### Screening crystals of space group P4/mbm for a specified maximum zone-centre phonon frequency without LO shift

This section searches 8 crystals of space group P4/mbm for a maximum zone-centre phonon frequency without LO shift of 419 cm⁻¹, with a tolerance of 30 cm⁻¹. We compute the maximum zone-centre phonon frequency without LO shift of one candidate after another with PBE in GPAW. The table below lists the volume per atom for every candidate, taken from earlier calculations.

```
candidate  volume per atom (Å³)
KCaI3                     44.77
Na2HCl                    18.88
Li2HCl                    14.03
Hf3Ge2                    19.05
Y3Ag2                     26.19
KBaI3                     56.15
Li3Ge2                    17.15
Sr2ZrSnO6                 13.89
```

The choice of the next candidate follows a trend seen in earlier results for crystals of space group P4/mbm: a larger volume per atom mostly comes with a lower maximum zone-centre phonon frequency without LO shift. We take Hf3Ge2 first and obtain a maximum zone-centre phonon frequency without LO shift of 239 cm⁻¹. This result is too low, so we turn to a crystal with a smaller volume per atom: Sr2ZrSnO6, whose volume per atom is 13.89 Å³. It gives 765 cm⁻¹. A straight line through the last two results puts the target at a volume per atom of about 17.28 Å³. Among the remaining candidates, Li3Ge2 comes nearest (17.15 Å³), and it gives 407 cm⁻¹. With this crystal the search reaches its goal. It takes three runs in all.